Target: an effective hole mass of 0.54 mₑ, within 0.02 mₑ, among 13 crystals that contain zinc. Each candidate is calculated in turn with PBEsol in VASP 6.6.1. Earlier calculations give the band gap of each candidate, listed below.

| candidate | structure | band gap (eV) |
|---|---|---|
| MgZnCd2S4 | R3m | 1.5 |
| MgZnCd2Se4 | Cm | 1.0 |
| Zn4Te2SeS | P-42m | 0.9 |
| Zn2AlAgS4 | I-42m | 1.8 |
| CsZnSb | P-6m2 | 0.4 |
| MgZnCdO3 | Imm2 | 0.7 |
| ZnGe2O5 | P-1 | 2.0 |
| Zn3Cd4Te6Se | Cm | 0.7 |
| Zn4Si2GeSnN8 | P1 | 1.9 |
| Zn2CdSe2S | P1 | 1.1 |
| ZnPbSe2 | P6_3mc | 0.8 |
| NaLaZn3CdP4 | Pm | 0.5 |
| MnZn3Te3Se | Amm2 | 0.5 |

Earlier results for crystals that contain zinc show that those with a larger band gap mostly have a larger effective hole mass, which guides the choice.

NaLaZn3CdP4 comes first and gives 0.29 mₑ. The result is too low. Next is MgZnCdO3, whose band gap is larger (0.7 eV), giving 0.54 mₑ. This crystal satisfies the target within tolerance and is the one sought.